## Selecting the share of In replaced by Al for a given lattice parameter a in GaIn2Se2S (Cm)

Calculations with PBE+D3(BJ) in VASP are used to find the share of In replaced by Al at which the lattice parameter a of GaIn2Se2S (Cm) matches 19.36 Å, with a tolerance of 0.03 Å. Runs were possible at 0, 25, 50, 75 and 100 % only, and the discussion below is confined to these settings.

A first run is made at 0 %, yielding 19.81 Å.
The value obtained at the extreme setting used first is too high. This leaves only the settings on one side to be examined, beginning with 25 %, for which the calculation gives 19.73 Å.
The value moved towards the target but did not reach it. A calculation further along, at 50 %, gives 19.50 Å.
From the last two runs, a linear estimate gives about 65 %. Of the available settings, 75 % lies closest, and it yields 19.35 Å.
This lies within the tolerance, and the search therefore ends after four runs.